The task is to find which of 13 crystals that contain nitrogen has a band gap of 1.541 eV, within 0.100 eV. The band gap is calculated for one candidate at a time, with r2SCAN+D3(BJ) in GPAW. All structures had first been relaxed with PBE.

The mean atomic mass of every candidate is already known. It is listed below.

```
candidate  structure  mean atomic mass (u)
Al2Ga2P3N         C2                 37.54
Ge3N4         P6_3/m                 39.13
GaN        NiAs type                 41.87
Al3As2N         P3m1                 40.80
Al2GaP2N       I-4m2                 33.27
Ga3InAsN3       P3m1                 55.12
Ga5InN6           Cm                 45.62
AlGaAsN          R3m                 46.41
GaInAsN         Pmm2                 68.37
Li2PbAsN      P4/mmm                 62.00
Cu2NF          P-4m2                 40.02
Si3N4          Fd-3m                 20.04
ZnSiN2        Pna2_1                 30.37
```

Among crystals that contain nitrogen, a higher mean atomic mass mostly goes with a smaller band gap. Earlier results show this. The choice of candidate follows from it.

1. The first candidate is ZnSiN2. Its band gap comes out at 3.719 eV.
2. The result is above the target. So a crystal with a higher mean atomic mass comes next: Ga5InN6, at 45.62 u. It yields 1.540 eV.

The match is found. The search ends here, after two runs.